My aim was to find the share of Hf replaced by Zr for which the lattice parameter c of HfO2 (P4_2/nmc) comes to 5.1707 Å with an accuracy of 0.0010 Å. I did this with WC in SIESTA 5.4.2. Runs were possible only at 0, 25, 50, 75 and 100 %, so I had to choose from these values.

My first run, at 0 %, gave 5.1486 Å. I began with the extreme setting, but the value it gave was too low. All remaining settings lay on one side of it. With 25 % I obtained 5.1556 Å. I drew a straight line through my last two results, which crosses the target near 79 %. The nearest setting available was 75 %, giving 5.1710 Å. Because this result is within the tolerance of the target, I did not need any further runs.